I want to find the share of As replaced by P at which InAs (zinc blende) has a lattice parameter a of 5.9879 Å, within 0.0100 Å. For this I use PBEsol in VASP. My calculations are limited to the following settings: 0, 25, 50, 75 and 100 %.

At 100 % I obtain 5.8788 Å. Since the first run sat at the edge of the range and fell short, I can only move in one direction. I take 75 % and obtain 5.9307 Å. If the value changed linearly, the target would be reached at about 47 %. The closest available setting is 50 %. It gives 5.9828 Å. That is within the tolerance, so I stop here.

The next table gathers the runs described so far, listed in the order I ran them.

```
share replaced (%),a (Å)
100,5.8788
75,5.9307
50,5.9828
```